The goal is a Drude plasma energy of 4.7 eV, within 0.2 eV, among 11 crystals that contain titanium. Each candidate is calculated in turn, using PBEsol in the unnamed code. Below, each candidate is listed with its Fermi velocity from earlier calculations.

```
candidate  structure  mean Fermi velocity (×10⁵ m/s)
TiW3           Fm-3m                            5.91
TiN        rock salt                            7.30
TiPd2           Immm                            3.85
TiPd2Sn      Heusler                            3.39
ZrTi2N          Cmmm                            3.62
TiN         P6_3/mmc                            4.85
TiN        NiAs type                            4.07
ZrTi2C          Cmmm                            2.76
ZrTi2O          Cmmm                            2.92
Ti2Mo         I4/mmm                            2.63
TiN              R3m                            2.80
```

The choice is guided by earlier results for crystals that contain titanium: where the Fermi velocity is higher, the Drude plasma energy is mostly higher as well.

1. The first candidate is TiN (R3m), with a Drude plasma energy of 1.9 eV.
2. Too low. Moving to a higher Fermi velocity, we try TiN (P6_3/mmc) (4.85 ×10⁵ m/s) and get 5.6 eV.
3. A straight line through the last two results puts the target at a Fermi velocity of about 4.35 ×10⁵ m/s. Of the candidates left, TiN (NiAs type) comes nearest with 4.07 ×10⁵ m/s, and it gives 4.6 eV.

TiN (NiAs type) meets the target with 4.6 eV, after three runs.